## Finding the strain along the line at right angles to a shortest lattice vector under uniaxial stress that gives Mo2Te3Se (single layer) a target mean nearest-neighbour distance

We want the strain along the line at right angles to a shortest lattice vector under uniaxial stress at which Mo2Te3Se (single layer) has a mean nearest-neighbour distance of 2.6398 Å, give or take 0.0005 Å. The runs below use Stillinger-Weber in LAMMPS 22 Jul 2025. The settings available are -0.5, 0, +0.5 and +1 %. No other values can be run.

The run at +1 % is the starting point, and it yields 2.6456 Å. The value so far is too high. Since stretching a crystal usually moves its atoms apart, the next setting to try is 0 %, and that gives 2.6396 Å. That meets the target within the tolerance, and the search ends here.